I went looking among 9 crystals that contain scandium for one with a band gap of 6.35 eV (tolerance 0.07 eV), running VASP with HSE06+D3 on one candidate after another. These are the candidates, each with its known mean atomic mass:

```
candidate     structure  mean atomic mass (u)
Mg2Sc2Te2S3       P-3m1                  54.4
ScSiTe3           P-31m                  91.2
Sc2Te2S            R-3m                  75.4
ScSiSe3           P-31m                  62.0
ScNbF8             Amm2                  29.0
ScSiS3            P-31m                  33.8
MgSc2Se4           R-3m                  61.4
Sc2Sb2Te3Se3         Pm                  95.3
Sc3SbTe4Se2          Pm                  92.5
```

I chose with one rule in mind: for crystals that contain scandium, earlier results show the mean atomic mass and the band gap mostly move in opposite directions, so a higher mean atomic mass points to a smaller band gap.

I started with MgSc2Se4, whose band gap came out at 2.38 eV. Too low. Next I took ScNbF8, whose mean atomic mass is lower (29.0 u), and got 6.32 eV. That makes this the crystal I was after, matching 6.35 eV closely enough.